I want the pressure at which ZrN (rock salt) has a product of resistivity and mean free path of 6.543 ×10⁻¹⁶ Ω m², to within 0.008 ×10⁻¹⁶ Ω m². To find it, I run PBEsol calculations in the unnamed plane-wave code. The settings available to me are 0, 2.5, 5, 7.5 and 10 GPa, and nothing in between.

I start at 0 GPa, which gives 6.580 ×10⁻¹⁶ Ω m². Starting from the extreme setting gave a value that is too high, so I move inward to 5 GPa. The result is 6.500 ×10⁻¹⁶ Ω m². A linear estimate from the last two runs puts the target at about 2.3 GPa. I use the nearest setting, 2.5 GPa, and obtain 6.539 ×10⁻¹⁶ Ω m². The result lies within the tolerance, and I end the search.